# Picking one of the crystals of three elements by its minimum direct gap

We look for a crystal with a minimum direct gap of 0.7 eV, within 0.1 eV. There are 11 crystals of three elements to choose from. Each candidate is calculated on its own, with rev-vdW-DF2 in Quantum ESPRESSO. We did not relax the structures with the same method. The relaxation was done before, with PBE+D3(BJ). We already know the mean atomic mass of all candidates. The table gives it.

| candidate | structure | mean atomic mass (u) |
|---|---|---|
| HfSnSe4 | P-3m1 | 102 |
| W3MoS8 | Imm2 | 75 |
| WMoSe4 | P-6m2 | 99 |
| MoSeS | R3m | 69 |
| W2TeS3 | Imm2 | 99 |
| W3MoTe8 | Pmm2 | 139 |
| HfSnS4 | P-3m1 | 71 |
| Mo2SeS3 | P3m1 | 61 |
| AlBN2 | P-6m2 | 16 |
| Bi2Te2Se | R3m | 150 |
| W3MoS8 | P-6m2 | 75 |

This rule holds for crystals of three elements in earlier results: if the mean atomic mass is higher, the minimum direct gap is mostly smaller. It guides the search.

We start with W3MoS8 (Imm2). Its minimum direct gap comes out as 1.5 eV.

The value is above the target. So the next crystal should have a higher mean atomic mass. Bi2Te2Se has 150 u, and it gives 0.4 eV.

A straight line through the last two results puts the target at a mean atomic mass of about 130 u. Of the crystals left, W3MoTe8 comes nearest, with 139 u. It gives 0.7 eV.

This matches the target of 0.7 eV. The search ends here.